The goal is a minimum direct gap of 1.2 eV, within 0.1 eV, among 12 crystals of space group P3m1. Each candidate is calculated in turn, using LDA in VASP 6.6.1.

For each candidate, the volume per atom from earlier calculations is as follows.

| candidate | volume per atom (Å³) |
|---|---|
| Cd5HgTe6 | 33.2 |
| Zn5HgS6 | 19.6 |
| MgCdPI | 29.3 |
| LaYO3 | 14.3 |
| ScBiO3 | 12.8 |
| Zn5HgSe6 | 22.7 |
| MgHfN2 | 12.0 |
| AlIn2P3 | 23.2 |
| CdPbTeSe | 34.2 |
| W3MoSeS7 | 17.5 |
| Zn5HgTe6 | 28.1 |
| Al4InBN6 | 10.3 |

For crystals of space group P3m1, earlier results mostly pair a larger volume per atom with a smaller minimum direct gap. Candidates are picked with this in mind.

1. First up is Zn5HgSe6: 0.3 eV.
2. Since the result falls short, the next pick has a smaller volume per atom: LaYO3 at 14.3 Å³, yielding 4.3 eV.
3. A straight line through the last two results puts the target at a volume per atom of about 20.8 Å³. Of the candidates left, Zn5HgS6 comes nearest with 19.6 Å³, and it gives 0.9 eV.
4. The linear estimate from the last two results is a volume per atom of about 19.1 Å³. W3MoSeS7, with 17.5 Å³, is nearest among those left and gives 1.1 eV.

With this result, the crystal that was looked for is found after four runs.